## Searching point defects in crystals that contain mercury for a target change in volume per atom

Among 12 point defects in crystals that contain mercury, we searched for one with a change in volume per atom of −5.52 %, within 0.20 %, calculating the change in volume per atom with PBE in GPAW for one candidate at a time.

Prior calculations supplied the distance to the site's neighbours for the candidates, which is tabulated as follows.

<table>
<tr><th>candidate</th><th>crystal structure</th><th>defect</th><th>mean distance to neighbours (Å)</th></tr>
<tr><td>HgCdTe2</td><td>P3m1</td><td>25% Al</td><td>2.70</td></tr>
<tr><td>CdHgTeS</td><td>Pmm2</td><td>I-doped, cell of 32 atoms</td><td>3.15</td></tr>
<tr><td>Ga2HgSe4</td><td>I-4</td><td>25% Ti</td><td>2.47</td></tr>
<tr><td>ZnCdHgS3</td><td>P3m1</td><td>25% Ag</td><td>2.48</td></tr>
<tr><td>HgGeN2</td><td>P3m1</td><td>25% Li</td><td>2.06</td></tr>
<tr><td>Zn3Hg3TeSe5</td><td>P3m1</td><td>20% Bi</td><td>2.93</td></tr>
<tr><td>Zn5Hg3Se8</td><td>Pm</td><td>6.25% As</td><td>2.50</td></tr>
<tr><td>ZnHg2Te3</td><td>Imm2</td><td>16.7% Bi</td><td>2.80</td></tr>
<tr><td>Zn3HgS4</td><td>P3m1</td><td>25% Br, +0.75% biaxial strain in the (0001) plane</td><td>2.83</td></tr>
<tr><td>Hg4Te3Se</td><td>P-43m</td><td>In-doped, cell of 32 atoms</td><td>2.83</td></tr>
<tr><td>Cd2HgS3</td><td>P3m1</td><td>In-doped, cell of 24 atoms</td><td>2.54</td></tr>
<tr><td>SrHg2Si2</td><td>Imm2</td><td>7.14% Al, −1.2% biaxial strain in the (001) plane</td><td>2.64</td></tr>
</table>

Earlier results for point defects in crystals that contain mercury showed that those with a larger distance to the site's neighbours mostly had a larger change in volume per atom. This trend guided the choice of candidates. The first candidate was Zn3HgS4 with 25% Br, with a calculated change in volume per atom of 11.94 %. The value lay above the target, and the search moved to a smaller distance to the site's neighbours. The candidate HgGeN2 with 25% Li, with a distance to the site's neighbours of 2.06 Å, gave −5.64 %. This crystal was accordingly the one sought, and no further candidates were examined after two runs.